At which pressure does the density of HfWMo2N4 (P3m1) reach 12.277 g/cm³, within 0.020 g/cm³? Calculations with r2SCAN in VASP answer this. Calculations are available only at 0, 2.5, 5, 7.5 and 10 GPa.

The search starts at 0 GPa. This gives 12.140 g/cm³.

The last result was too low. In general, pressure raises the density. This led to 2.5 GPa as the next setting, with a result of 12.229 g/cm³.

The last two runs define a straight line. It meets the target at about 3.8 GPa. The next run is at 5 GPa, the nearest setting. The result is 12.316 g/cm³.

Between the neighbouring settings 2.5 GPa and 5 GPa, the result crosses the target of 12.277 g/cm³. Both results remain outside the tolerance. Of the two, 5 GPa comes closest, with 12.316 g/cm³. By a straight line, the target would be reached at about 3.9 GPa.